Screening crystals that contain germanium by band gap

This search goes through 12 crystals that contain germanium to find one with a band gap of 3.325 eV within 0.100 eV. Candidates are calculated one by one using HSE06@PBE in GPAW 26.7.0. The crystal structures had been relaxed with PBE before these calculations. Before starting, here is the mean atomic mass of every candidate, taken as known.

\begin{tabular}{lrr}
\hline
candidate & structure & mean atomic mass (u) \\
\hline
HfSi2GeO8 & Pmmm & 36.27 \\
GaAuGeSe4 & I-4 & 93.60 \\
Mg4SiGeO8 & P3m1 & 23.28 \\
Zn4SiGeSn2O12 & R3 & 39.58 \\
Si4GeC5 & I-4m2 & 24.50 \\
Mg2SiGeN4 & P2\_1 & 25.67 \\
HfSi2GeO8 & Cm & 36.27 \\
Zn2Ga2CdGeO8 & Cm & 41.66 \\
ZrSi4GeN8 & P1 & 27.73 \\
GeC2N4 & Pn-3m & 21.81 \\
K2MgGeO4 & F-43m & 29.89 \\
HfSi2GeO8 & R3m & 36.27 \\
\hline
\end{tabular}

Earlier results for crystals that contain germanium show that those with a higher mean atomic mass mostly have a smaller band gap. We use this to guide the choice.

The search begins with K2MgGeO4. Its band gap is 4.045 eV. Too high. We pick Zn2Ga2CdGeO8, whose mean atomic mass is higher at 41.66 u, and obtain 2.246 eV. That is too low, so we move to a crystal with a lower mean atomic mass: HfSi2GeO8 (Pmmm), at 36.27 u. It gives 3.495 eV. The value is above the target, so we go to a higher mean atomic mass. Zn4SiGeSn2O12, with 39.58 u, gives 3.262 eV. This is the crystal we were looking for, so the search stops here.